### Finding the pressure that gives Ti4O5 (I4/m) a chosen mean nearest-neighbour distance

The goal here is to find the pressure at which Ti4O5 (I4/m) has a mean nearest-neighbour distance of 2.0189 Å, within 0.0030 Å. We answer this with PW91, using SIESTA. The runs can only be made at the following settings: 0, 3, 6 and 12 GPa.

As a starting point, we take 12 GPa. The result is 2.0129 Å. We know that pressure usually brings the atoms closer together. With the current value too low, this points to 3 GPa as the next setting, which gives 2.0359 Å. The target is bracketed by the runs at 3 GPa and 12 GPa. A run at 6 GPa, in between, gives 2.0277 Å. Here the search stops without success. The results for the neighbouring settings 6 GPa and 12 GPa fall on opposite sides of 2.0189 Å, and both miss the tolerance. The closer one is 12 GPa, at 2.0129 Å. A straight-line estimate between them gives about 9.6 GPa.